This search covers 10 crystals with the fluorite structure. The goal is a density of 6.8 g/cm³, within 0.2 g/cm³. Each candidate is calculated in turn with LDA in ABINIT. The mean atomic masses of all candidates are known in advance. They are shown below.

```
candidate  mean atomic mass (u)
TbO2                      63.64
NiSi2                     38.29
SrCl2                     52.84
PbO2                      79.73
ZrH2                      31.08
HfO2                      70.16
EuF2                      63.32
LuH2                      59.00
PbF2                      81.73
CdF2                      50.14
```

Earlier results for crystals with the fluorite structure show a trend. Those with a higher mean atomic mass mostly have a higher density. This trend guides the choice of candidates.

The first candidate is ZrH2. Its density comes out as 5.8 g/cm³.

The result is below the target. The next candidate should have a higher mean atomic mass. That is NiSi2, at 38.29 u, which gives 5.0 g/cm³.

NiSi2 did not follow the tendency. Its result is further from the target. The mean atomic mass is not the whole story, and the search goes on. Being too low, the result leads to CdF2, a candidate with a higher mean atomic mass of 50.14 u. Its calculation gives 6.7 g/cm³.

The result is within the tolerance of the target. This crystal is the answer, found after three runs.